Goal for SiC (zinc blende): find the shear strain between [001] and [110] at which its band gap reaches 1.23 eV, within 0.01 eV. We calculate this with PBEsol in VASP 6.6.1. The available settings are limited to 0, +1.2, +2.4 and +3.6 %, and the answer must be sought among these.

Run 1 at +2.4 % gives 1.10 eV. That is too low, and one run doesn't show which way to go, so we tried 0 % next. It gives 1.23 eV. Close enough to 1.23 eV, so we're done.